# How the share of Te replaced by Se must be set to reach the wanted bulk modulus in CdTe (zinc blende)

We seek the share of Te replaced by Se at which CdTe (zinc blende) has a bulk modulus of 44.08 GPa (tolerance 0.50 GPa). The bulk modulus is calculated with PBE+D3(BJ), using CP2K 2026.2. Only 0, 25, 50, 75 and 100 % may be used as settings for the runs.

We start at 0 % and obtain 39.43 GPa.

Since the first run was already at an end of the range and came out too low, all remaining settings lie on one side. 25 % is next and gives 41.63 GPa.

A straight line through the last two runs reaches the target at about 53 %. The nearest available setting is 50 %, which gives 43.94 GPa.

This is within the tolerance of the target, so the search ends here.